# Choice of strain along [001] under uniaxial stress for a set band gap of YTaGe2O8 (I-4m2)

This entry seeks the strain along [001] under uniaxial stress at which YTaGe2O8 (I-4m2) has a band gap of 3.988 eV. A deviation of 0.010 eV is accepted. The runs use LAK in VASP 6.6.1. Each run must use one of the settings 0, +1.5, +3 and +4.5 %.

The search starts at 0 %. The value there is 4.156 eV.
The opening run used the extreme setting at one end. Its value lay above the target. The remaining candidates all lie on one side of it. Of these, +3 % comes next. It yields 3.986 eV.
The result matches the target of 3.988 eV within the tolerance. The search stops after two runs.
A value of exactly 3.988 eV is expected near +2.96 %, by interpolation between the runs.